The question here is which of 9 crystals that contain calcium has an elastic constant C13 of 100.1 GPa, within 4.0 GPa. The elastic constant C13 is calculated for one candidate at a time with SevenNet-0 in SevenNet. The following table gives the mean nearest-neighbour distance of the candidates, taken from calculations made earlier.

\begin{tabular}{lr}
\hline
candidate & mean nearest-neighbour distance (Å) \\
\hline
SrCaCr2Bi4 (P4mm) & 3.13 \\
Ca2VCoO6 (P4/mmm) & 2.01 \\
BaCaRu2O6 (P4/mmm) & 2.14 \\
BaCaV2O6 (P4/mmm) & 2.10 \\
Ca2LaSiP (P4mm) & 2.89 \\
Ca4HfO6 (R-3c) & 2.19 \\
Ca2AuBrO2 (R-3m) & 2.32 \\
Ca2PbH6 (P-3m1) & 2.33 \\
CaSnO3 (R-3) & 2.13 \\
\hline
\end{tabular}

Among crystals that contain calcium, earlier results show that those with a larger mean nearest-neighbour distance mostly have a lower elastic constant C13. This guides the choice of the next candidate.

Starting the search, Ca2PbH6 is calculated first and gives 33.2 GPa.

With the last result too low, Ca2VCoO6 is chosen next for its smaller mean nearest-neighbour distance of 2.01 Å. Its calculation gives 99.3 GPa.

The result matches the target of 100.1 GPa within the tolerance, so the search stops with this crystal.